## Crystals of space group R-3m: screening for a given shear modulus

The question is which of 13 crystals of space group R-3m has a shear modulus of 32.89 GPa, within 3.00 GPa. I calculated candidates one at a time using MACE-MPA-0 in MACE 0.3.16. I collected the mean nearest-neighbour distance of the candidates from earlier calculations in this table:

| candidate | mean nearest-neighbour distance (Å) |
|---|---|
| Zr2Hf2SnS10 | 2.587 |
| Cr4MoN5 | 2.069 |
| MgGa2P2 | 2.492 |
| TiCrC2 | 2.056 |
| AuAsO2 | 2.097 |
| Ti2FePt3 | 2.633 |
| AlIn3Cd2O8 | 2.083 |
| SnPbCl4 | 3.029 |
| CaHfAs2 | 2.792 |
| Cd6Sb3As | 2.837 |
| Hf5B4N | 2.386 |
| AgMo | 2.773 |
| Rh3Pb2Te2 | 2.730 |

Among crystals of space group R-3m, a larger mean nearest-neighbour distance has mostly gone with a lower shear modulus in earlier results, so I let that guide which candidate to try. For AgMo, the first one I calculated, the shear modulus is 25.15 GPa. To bring the value up I chose Rh3Pb2Te2, with a smaller mean nearest-neighbour distance (2.730 Å). It gives 31.16 GPa. That matches the target of 32.89 GPa within the tolerance, so this crystal is the one, found after two runs.